Which of 14 crystals that contain germanium has a band gap of 1.87 eV, within 0.20 eV? The band gap was calculated for one candidate at a time with r2SCAN in the unnamed plane-wave code.

Values of the formation energy from earlier calculations are available for all candidates and are shown in the table.

```
candidate            formation energy (eV/atom)
La2SiGeO7 (Cm)                            -3.09
Pt4Si5Ge3 (P-43m)                         -0.35
SrAlGaGe2O8 (P3)                          -2.42
PtIr7SiGe7 (Cm)                           -0.41
MgTi2GeO6 (R3)                            -2.74
Mg2GeSnAs4 (I-4)                          -0.39
GeSnPb2Se4 (P4/mmm)                       -0.43
NiRuGe (P4/nmm)                           -0.13
NbWSi3Ge (P4mm)                           -0.29
ZnGeO3 (R-3)                              -1.76
BeAg2GeS4 (I-4)                           -0.55
Si4Ge3CO16 (C2)                           -2.26
GeSn3S8 (C2)                              -0.43
Mg8SiGe2Sn (I4/mmm)                       -0.28
```

In earlier results for crystals that contain germanium, crystals with a higher formation energy have mostly shown a smaller band gap. This observation is used to choose among the candidates.

The search begins with La2SiGeO7, which gives 4.91 eV. The value lies above the target. ZnGeO3, whose formation energy is higher at -1.76 eV/atom, is therefore calculated next and gives 3.20 eV. The last two results define a straight line. It reaches the target at a formation energy of about -0.73 eV/atom. Among those left, BeAg2GeS4 is closest, at -0.55 eV/atom, and gives 1.96 eV. This is the crystal that was looked for, and the search concludes after three runs.